# Screening crystals that contain mercury for a target longitudinal speed of sound

Using PET-OMAD-S in UPET 0.3.1, we calculate the longitudinal speed of sound of 16 crystals that contain mercury one by one until one reaches 3.759 km/s within 0.070 km/s.

The known mean atomic mass of all candidates appears in the table below.

| candidate | structure | mean atomic mass (u) |
|---|---|---|
| Zn2Hg2Te3Se | R3m | 124.21 |
| Zn3HgSe4 | P3m1 | 89.08 |
| GaInHgTe4 | I-4 | 127.93 |
| Cd2Hg6SeS7 | Cm | 108.23 |
| ZnCdHgSe3 | Cm | 102.55 |
| ZrCuAgHgS4 | I-4 | 73.93 |
| HgAs2O6 | P-31m | 49.60 |
| HgF2 | fluorite | 79.53 |
| MgCdHgTe3 | Imm2 | 120.02 |
| Ba2HgH6 | I4/mmm | 53.48 |
| Ti3Hg | Cu3Au type | 86.05 |
| Cd3HgTe3S | Pm | 119.08 |
| HgCdTe2 | P-4m2 | 142.05 |
| Hg5Te4S | Imm2 | 154.54 |
| LiHgP | half-Heusler | 79.50 |
| ZnCdHgTe3 | P3m1 | 126.86 |

Earlier results for crystals that contain mercury show that those with a higher mean atomic mass mostly have a lower longitudinal speed of sound. This guides the choice of candidates. The search starts with HgAs2O6 and yields 5.177 km/s. Since the value lies above the target, we choose a higher mean atomic mass and calculate Cd3HgTe3S (119.08 u), which gives 3.129 km/s. From a linear estimate, the target lies at a mean atomic mass of about 97.71 u. Among the candidates left, ZnCdHgSe3 is closest with 102.55 u, giving 3.490 km/s. A linear estimate from the last two results suggests a mean atomic mass of about 90.23 u. Among those left, Zn3HgSe4 is closest with 89.08 u. Its result is 3.757 km/s. With this result the search finds its crystal and stops after four runs.